### Biaxial strain in the (0001) plane as a control parameter for the volume per atom of MoP (WC type)

This section determines the biaxial strain in the (0001) plane at which the volume per atom of MoP (WC type) equals 14.560 Å³ to within 0.050 Å³, using PET-MAD-S 1.6 calculations in UPET 0.3.1. Runs can be performed at 0, +1.2, +2.4 and +3.6 % and at no other settings.

The initial run is made at 0 % and yields 14.421 Å³. The current value is too low. It is known that stretching a crystal usually gives it more volume. The search therefore moves to +2.4 %, which yields 14.923 Å³.

The straight line through the two most recent results meets the target at roughly +0.7 %. At +1.2 %, the nearest setting that can be used, the calculation gives 14.669 Å³. Neither 0 % nor +1.2 % gives a result within the tolerance, although they are neighbouring settings and the target, 14.560 Å³, lies between their results. The closest result is 14.669 Å³, for +1.2 %. A linear estimate places the target at about +0.7 %.